The task is to find the share of Ti replaced by Zr at which TiNiGe (half-Heusler) has a bulk modulus of 150.4 GPa, within 0.3 GPa, using r2SCAN in the unnamed plane-wave code. Calculations are available only at the following settings: 0, 25, 50, 75 and 100 %.

The search begins at 0 %, with a result of 159.8 GPa. Because the first setting lay at the limit of the range and the value came out too high, only one side is left to search. The run at 50 % gives 153.2 GPa. Drawing a straight line through the last two results puts the target near 71 %. At 75 %, the nearest setting, the value is 151.0 GPa. Still short of the target, the next run goes further, to 100 %, and yields 149.4 GPa. Neither 75 % nor 100 % gives a result within the tolerance, although the target of 150.4 GPa lies between their results and no setting exists between them. The closer of the two is 75 %, with 151.0 GPa. Linear interpolation puts the target near 84 %.